## Si2GeN4 (P2_1/m): locating the biaxial strain in the (001) plane that yields a chosen band gap

The aim is to find the biaxial strain in the (001) plane that brings the band gap of Si2GeN4 (P2_1/m) to 3.66 eV, within a tolerance of 0.03 eV. The calculations are carried out with PBEsol in VASP. The geometries were not relaxed in these calculations but taken from an earlier relaxation with LDA. The accessible settings are limited to -1, 0, +1 and +2 %, and the answer is therefore confined to these values.

The first run, at +2 %, gave 3.60 eV.

Because the first run was made at the extreme setting and its result was too low, the search can proceed in one direction only. The run at 0 % followed and gave 3.85 eV.

The target is enclosed by the runs at 0 % and +2 %. A run at +1 %, which lies between them, gave 3.74 eV.

No available setting gives a result within the tolerance. The two settings on either side of the target of 3.66 eV are +1 % and +2 %, and the closer of them is +2 %, which gave 3.60 eV. Linear interpolation between their results indicates a setting of about +1.6 %.